# Finding the biaxial strain in the (001) plane that gives AlInCdO4 (Imma) a chosen minimum direct gap

Our task is to find the biaxial strain in the (001) plane at which AlInCdO4 (Imma) has a minimum direct gap of 1.044 eV, within 0.010 eV. Calculations with LDA, run in CP2K, will answer it. The atomic positions and cell shapes come from an earlier relaxation with PBE. We can carry out runs at 0, +1.5, +3 and +4.5 % and at no other settings.

The first run, at 0 %, gives 1.276 eV. Starting at an end of the range gave a value that was too high. That leaves a single direction to search in, and the next choice is +3 %. It yields 1.089 eV. The last step went the right way but not far enough, so we go on to +4.5 %. This gives 1.017 eV. No available setting meets the tolerance. The neighbours +3 % and +4.5 % bracket 1.044 eV, yet both miss it by too much. The best we can offer is +4.5 %, which gives 1.017 eV. Interpolating linearly between them puts the target at roughly +3.9 %.

For reference, every run from the steps above is collected in the following table, in the order in which it was made.

| strain (%) | minimum direct gap (eV) |
|---|---|
| 0 | 1.276 |
| 3 | 1.089 |
| 4.5 | 1.017 |